# Identification of a crystal with a specified work function among films with (11-20) faces that contain copper

The task was to find which of 16 films with (11-20) faces that contain copper has a work function of 4.68 eV, within 0.04 eV. The work function was calculated for one candidate at a time with PBEsol in VASP.

From earlier calculations, the mean nearest-neighbour distance was available for every candidate:

```
candidate          crystal structure                     film  mean nearest-neighbour distance (Å)
CoCuSn2(11-20)                 P-3m1                    6.0 Å                                2.524
Al3CoCu(11-20)                  P3m1                    4.0 Å                                2.393
AlCu2Ag2(11-20)                  R3m                    8.4 Å                                2.530
InCuO2(11-20)                   P3m1                    5.1 Å                                1.988
NiCuTeSe(11-20)                  R3m                    3.7 Å                                2.345
ZnCuTe2(11-20)                  P3m1                    8.3 Å                                2.512
CoCuPt(11-20)                   P3m1                    5.3 Å                                2.404
Al6CoCu2Ag(11-20)               P3m1                    6.2 Å                                2.435
NiCu3(11-20)                    R-3m                    7.5 Å                                2.416
TiAl3Cu(11-20)                  P3m1                    4.2 Å                                2.553
Al3NiCu(11-20)                  P3m1                    8.1 Å                                2.403
Ni3Cu2Pt(11-20)                    –   7 Å, Pt at the surface                                2.438
CrCuS2(11-20)                    R3m                    6.9 Å                                2.227
Al5In2Cu7(11-20)                   –  10 Å, In at the surface                                2.506
Cu2SnBi(11-20)                 P-6m2                    8.5 Å                                2.596
La3Cu4Hg2(11-20)                   –   8 Å, Cu at the surface                                2.729
```

Earlier results for films with (11-20) faces that contain copper showed that those with a larger mean nearest-neighbour distance mostly had a smaller work function. This trend was used to choose the next candidate.

1. Run one was done for Al6CoCu2Ag(11-20) and gave 4.60 eV.
2. The value was below the target. Al3NiCu(11-20) followed, with a smaller mean nearest-neighbour distance of 2.403 Å, and yielded 4.70 eV.

This crystal fulfilled the target, 4.68 eV, and the search ended after two runs.